### Search over pressure for a specified birefringence of ZnCO3 (R-3c)

The aim is to find the pressure that brings the birefringence of ZnCO3 (R-3c) to -0.2645, within a tolerance of 0.0004. The calculations are carried out with PBEsol in VASP. Only the settings 0, 5, 10, 15 and 20 GPa were available for the calculations.

A first calculation was made at 10 GPa. It gave -0.2592.

The value exceeds the target, and one run alone does not indicate the direction. A second run at 15 GPa gave -0.2635.

The result moved towards the target without reaching it. A run further on, at 20 GPa, gave -0.2653.

The target of -0.2645 is bracketed by the results for 15 GPa and 20 GPa, which are neighbours among the available settings. Both miss the tolerance, so no setting is accepted. The result for 20 GPa is the closest, at -0.2653. By linear interpolation the target would be reached at about 17.8 GPa.